## Screening films that contain nickel by net spin moment per atom

In this exercise, the net spin moment per atom of 8 films that contain nickel is calculated one at a time with rev-vdW-DF2 in VASP until one comes within 0.060 μB of 0.482 μB. Before these calculations, the structures had been relaxed with another method, PBEsol.

Before starting, look at the density of states near the Fermi level of the candidates, which earlier calculations provide:

| candidate | crystal structure | film | DOS within 0.2 eV of the Fermi level (states/eV per atom) |
|---|---|---|---|
| CoNi(001) | Fd-3m | 3.5 Å | 1.36 |
| NiPt(110) | P4/mmm | 17.1 Å | 1.62 |
| Co3Ni2Pt(001) | – | 10 Å, Co at the surface | 1.34 |
| FeCoNi(11-20) | P3m1 | 6.2 Å | 1.23 |
| MnFeNiPt(110) | P4mm | 11.4 Å | 0.84 |
| NiRh2(110) | – | 8 Å, Ni at the surface | 1.73 |
| Fe3CoNiPd(010) | Amm2 | 7.3 Å | 1.04 |
| CeNi2B2C(100) | I4/mmm | 5.4 Å | 1.29 |

To pick the next candidate, we use a trend seen in earlier results for films that contain nickel: a higher density of states near the Fermi level mostly comes with a smaller net spin moment per atom.

The search begins with CoNi(001), whose net spin moment per atom is 1.256 μB. With the value above the target, NiRh2(110) is chosen for its higher density of states near the Fermi level of 1.73 states/eV per atom. It yields 0.362 μB. Taking a straight line through the last two points, the target falls at a density of states near the Fermi level of about 1.68 states/eV per atom. Nearest among the rest is NiPt(110) at 1.62 states/eV per atom, giving 0.484 μB. That is within the tolerance, so this crystal is the answer, found after three runs.